**Worked example: tuning the volume per atom of CaMg3Se4 (Cm) through the strain along [010] under uniaxial stress**

Problem: at which strain along [010] under uniaxial stress does the volume per atom of CaMg3Se4 (Cm) reach 28.319 Å³, within 0.020 Å³? We answer this with r2SCAN calculations in the unnamed plane-wave code. Calculations are available only at the following settings: -3.6, -2.4, -1.2 and 0 %.

To start, we try 0 %, which gives 28.377 Å³. So far the result is too high. We know that stretching a crystal usually gives it more volume. Following that, the next run uses −1.2 % and yields 28.277 Å³. The settings −1.2 % and 0 % are neighbours, and the target of 28.319 Å³ lies between their results, yet neither result is close enough. The nearer one is −1.2 %, with 28.277 Å³. A straight line between the two results reaches the target at about −0.7 %.